# Share of Bi replaced by Sb required for a target formation energy of GeSnBi4Se8 (single layer)

Target: a formation energy of −0.197 eV/atom for GeSnBi4Se8 (single layer), within 0.003 eV/atom, set by share of Bi replaced by Sb. Runs use LDA in CP2K. The accessible settings are limited to 0, 25, 50, 75 and 100 %.

A first run at 0 % yields −0.254 eV/atom. With the first run at an extreme setting giving too low a value, the search can continue on one side only. It continues with 50 %, which gives −0.225 eV/atom. A straight line through the last two runs reaches the target at about 98 %. The nearest available setting, 100 %, gives −0.199 eV/atom. The target −0.197 eV/atom is met within the tolerance, which ends the search after three runs.